Calculations with PBE in VASP were used to establish the biaxial strain in the (0001) plane at which Li2TaNbO6 (R3) attained a minimum direct gap of 3.91 eV, with a tolerance of 0.01 eV. The grid of settings comprised 0, +1.5, +3 and +4.5 % only.

The search began at 0 %, where the value was 4.13 eV.
The starting run was made at the end of the available range, and its value was too high. Only settings on one side were left, and +1.5 % was tried next. It gave 4.09 eV.
The value had moved towards the target without reaching it, so the search continued in the same direction at +4.5 %, giving 3.92 eV.
The result met the target of 3.91 eV within the tolerance, so no further runs were made.